Problem: from 10 crystals of space group P4/mmm, find a crystal with a volume per atom of 11.8 Å³ (tolerance 0.2 Å³). The volume per atom is computed with PBE in CP2K 2026.2 for one candidate at a time. For all candidates the mean atomic mass is known in advance:

```
candidate   mean atomic mass (u)
ScAlIn2O6                   39.8
VWGe4                       87.6
BaSr2Ti3O9                  40.0
Ti4Au3Ir                   121.8
IrRu                       146.6
BaSr2Hf3O9                  66.1
BaSr2Zr3O9                  48.7
K2SnPbI6                   116.6
ZrNiSi2                     51.5
TaAl                       104.0
```

Among crystals of space group P4/mmm, earlier results show a common trend: the higher the mean atomic mass, the larger the volume per atom, in most cases. This trend directs the search.

1. The search begins with K2SnPbI6, and the result is 51.3 Å³.
2. The result is above the target. The next candidate should have a lower mean atomic mass, and ScAlIn2O6 (mean atomic mass 39.8 u) gives 11.9 Å³.

This matches the target of 11.8 Å³ within the tolerance. The crystal sought has been found.